### Searching among crystals of space group Fm-3m that contain oxygen for a given density

The question addressed here is which of 11 crystals of space group Fm-3m that contain oxygen has a density of 7.58 g/cm³, within 0.09 g/cm³. The density is calculated with r2SCAN in VASP 6.6.1 for one candidate at a time. The table below lists the candidates together with their mean atomic mass, which is already known.

| candidate | mean atomic mass (u) |
|---|---|
| Ba2TiRuO6 | 52.0 |
| Sr2NbPbO6 | 57.1 |
| K2WSnO6 | 47.7 |
| Sr2YFeO6 | 41.6 |
| Sr2FeRuO6 | 42.8 |
| Sr2LiReO6 | 46.4 |
| Ba2CdWO6 | 66.7 |
| SrTi2PbO6 | 48.7 |
| Ba2ZnWO6 | 62.0 |
| TaPb2BiO6 | 90.0 |
| SrV2O6 | 31.7 |

For crystals of space group Fm-3m that contain oxygen, earlier results indicate that a higher mean atomic mass mostly comes with a higher density. This relation is used to direct the search. For the first candidate, Sr2YFeO6, the result is 5.31 g/cm³. With the value too low, the next choice is Ba2CdWO6, which has a higher mean atomic mass of 66.7 u and gives 7.52 g/cm³. It follows that this is the crystal being looked for, found after two runs.